Thickness of a film with (001) faces as a control on the density of states near the Fermi level of MoSiGe (Cmcm)

This section traces a search for the thickness of a film with (001) faces at which the density of states near the Fermi level of MoSiGe (Cmcm) equals 0.567 states/eV per atom, within 0.005 states/eV per atom, based on optB88-vdW calculations performed in SIESTA 5.4.2. The crystal structures entering these calculations had been relaxed with PBE in a prior step. It should be kept in mind that the calculations were restricted to 4.6, 7, 9.3 and 11.6 Å.

A first calculation at 9.3 Å gives a value of 0.579 states/eV per atom. The value lies above the target. Since one run alone cannot show the direction, we try 4.6 Å next and obtain 0.765 states/eV per atom. The direction of that step was wrong. Trying 11.6 Å on the other side instead, the result is 0.566 states/eV per atom. With the result now inside the tolerance, the search ends. It required three runs in all.